Target for MgCd2Te2S (Imm2): minimum direct gap of 0.77 eV, tolerance 0.02 eV. The setting varied is biaxial strain in the (100) plane. Calculations use PBE in VASP 6.6.1. The available settings are 0, +1, +2 and +3 %, and no others can be run.

At 0 % the result is 0.87 eV. Too high on the first run, which already used an extreme setting. The search can only continue on the opposite side. +2 % gives 0.65 eV. Drawing a line through the last two results gives about +0.9 %. At +1 % the result is 0.76 eV. At +1 % the result, 0.76 eV, meets the target of 0.77 eV.

Below is each run from this entry, listed in the order it was made.

```
strain (%)	minimum direct gap (eV)
0	0.87
2	0.65
1	0.76
```